Among 11 crystals that contain tin, one with a bulk modulus of 69.1 GPa to within 4.0 GPa is sought. Each candidate in turn is calculated with PET-OMAD-S in UPET.

From earlier calculations, the volumes per atom of the candidates are as follows.

\begin{tabular}{lrr}
\hline
candidate & structure & volume per atom (Å³) \\
\hline
V3Sn & Pm-3n & 14.685 \\
Ge3Sn5C2 & I-4m2 & 22.764 \\
Sn3N4 & P6\_3 & 16.568 \\
Si6GeSn4C & Pmn2\_1 & 22.395 \\
CsSnI2Cl & P4/mmm & 41.382 \\
Si3GeSnC3 & Cm & 13.772 \\
HfTiNi2Sn2 & P-4m2 & 17.646 \\
In2CdSnAs3P & P1 & 27.394 \\
Ge3SnSe2S6 & R-3m & 20.526 \\
Cd3SnTe4 & P4/mmm & 27.858 \\
LuNi2Sn & Heusler & 15.751 \\
\hline
\end{tabular}

Among crystals that contain tin, a larger volume per atom has mostly gone together with a lower bulk modulus in earlier results, and the choice of candidates follows this trend. First, Si3GeSnC3 is calculated. Its bulk modulus comes out as 140.4 GPa. Since the value is too high, Cd3SnTe4 is chosen next for its larger volume per atom of 27.858 Å³. It yields 49.0 GPa. A linear estimate from the last two results places the target near a volume per atom of 24.760 Å³. The closest remaining candidate is Ge3Sn5C2, at 22.764 Å³, which yields 71.3 GPa. It is thus the crystal that was looked for.